# Finding the pressure that gives In8WSe6S (P3m1) a chosen lattice parameter a

The question is which pressure brings the lattice parameter a of In8WSe6S (P3m1) to 3.9420 Å, within 0.0020 Å. Calculations with r2SCAN+rVV10 in the unnamed code answer it. The set of possible settings is limited to 0, 0.5, 1 and 1.5 GPa.

The first run, at 0 GPa, gives 3.9693 Å. The value so far is too high. It is known that pressure usually shortens the lattice parameters. This points to 1 GPa. The run there gave 3.9407 Å. The value falls inside the tolerance. The search took two runs in all. Exactly 3.9420 Å corresponds to about 0.955 GPa, by interpolation between runs.